**Search over biaxial strain in the (001) plane for a chosen mean nearest-neighbour distance of MnCdTe2 (Cm)**

Runs with r2SCAN in VASP are used to find the biaxial strain in the (001) plane at which MnCdTe2 (Cm) reaches a mean nearest-neighbour distance of 2.748 Å. A deviation of up to 0.002 Å is accepted. Calculations are available only at -2, -1, 0, +1 and +2 %.

A first calculation at 0 % yields 2.762 Å.

A result that is too high calls for a change of setting. The change is chosen because stretching a crystal usually moves its atoms apart. -2 % is taken next. It yields 2.744 Å.

The runs at -2 % and 0 % lie on either side of the target. A run at -1 % follows. Its result is 2.754 Å.

Settings -2 % and -1 % are neighbours. One result lies above 2.748 Å, the other below it. Both are outside the tolerance. The closer result belongs to -2 % and is 2.744 Å. A linear estimate places the target at about -1.6 %.